The aim is to find the pressure at which the band gap of NaH2ClO (Cmcm) reaches 6.98 eV, to within 0.03 eV. This is answered with HSE06@PBE calculations in GPAW. Prior to these calculations, all structures had been relaxed using PBEsol. It should be borne in mind that the workflow permits runs at 0, 1.5, 3 and 4.5 GPa alone.

A first calculation at 0 GPa returns 6.60 eV. The first run was made at one end of the range of settings, and its value came out too low. Only settings on one side of it therefore remain, so 3 GPa was run next, giving 6.99 eV. With this the target of 6.98 eV is met to within tolerance, and no further runs are needed.